Which pressure brings the minimum direct gap of Cs2BaPbCl6 (P4/mmm) to a set value?

For Cs2BaPbCl6 (P4/mmm), find the pressure that gives a minimum direct gap of 2.187 eV, to within 0.030 eV. You compute each setting with PBE in PySCF. For this task, you pick your runs from 0, 2, 4 and 6 GPa and from nothing else.

You start at 0 GPa and obtain 2.740 eV.

The first value is too high, and the setting behind it already lies at the edge of the range. The remaining candidates all lie on one side, and 4 GPa comes next. It yields 2.352 eV.

The last two runs, joined by a straight line, suggest about 5.7 GPa. The closest available choice is 6 GPa, and it yields 2.167 eV.

This lies within the tolerance, so the search stops.